**Target mean nearest-neighbour distance of RbCl (CsCl type): scan over biaxial strain in the (111) plane**

We searched for the biaxial strain in the (111) plane that brought the mean nearest-neighbour distance of RbCl (CsCl type) to 3.4486 Å, within 0.0040 Å, using PBE calculations in SIESTA. Calculations were possible only at 0, +1, +2 and +3 %, so the search was restricted to these settings.

We started at +1 %, which gave 3.4186 Å. The value was below the target. Since a single run gave no direction, we tried +2 % next, which gave 3.3890 Å. A linear estimate from the last two runs put the target at about 0.0 %, so we ran at 0 %, the closest setting available. It gave 3.4498 Å. This was within the tolerance, and the search ended there.